The question is which biaxial strain in the (001) plane gives BaSr2Nb3O9 (P4/mmm) a density of 6.15 g/cm³, with a tolerance of 0.01 g/cm³. PET-MAD-S 1.6 calculations in UPET 0.3.1 settle it. Runs are restricted to -2.25, -1.5, -0.75 and 0 %, and the search is confined to these settings.

The search begins at 0 %, with a result of 6.09 g/cm³.

It is known that stretching a crystal usually lowers its density. Because the current value is too low, the next run used -0.75 % and obtained 6.15 g/cm³. This is within the tolerance. The search is complete after two runs.